The pressure is sought at which the minimum direct gap of AlN (wurtzite) comes to 5.913 eV (tolerance 0.020 eV). Method: HSE06 in VASP 6.6.1. Each structure was first relaxed with PBEsol. The calculations can be run at 0, 2, 4 and 8 GPa and at no other setting.

Start at 0 GPa, which gives 5.562 eV. With the extreme setting the value is too low, which leaves settings on one side only. 2 GPa comes next and gives 5.652 eV. The last two runs, joined by a straight line, point to about 7.8 GPa. At 8 GPa, the closest available, the result is 5.904 eV. The result is close enough to 5.913 eV, so the search is complete after three runs.